**Tuning the density of Mn2AlB2 (Cmmm) by varying the share of Mn replaced by V**

Here it is shown how the share of Mn replaced by V can be found at which the density of Mn2AlB2 (Cmmm) equals 5.313 g/cm³ to within 0.050 g/cm³. Each run is a calculation with MACE-MPA-0 in MACE 0.3.16. It should be kept in mind that runs are possible at 0, 25, 50, 75 and 100 % and at no other settings.

First, the calculation is run at 25 %, giving 5.563 g/cm³.

So far the value is too high. One run is not enough to show which way to go, so the calculation is repeated at 50 %, giving 5.340 g/cm³.

The result is close enough to the target, 5.313 g/cm³, and no further runs are needed. In total, two runs were made.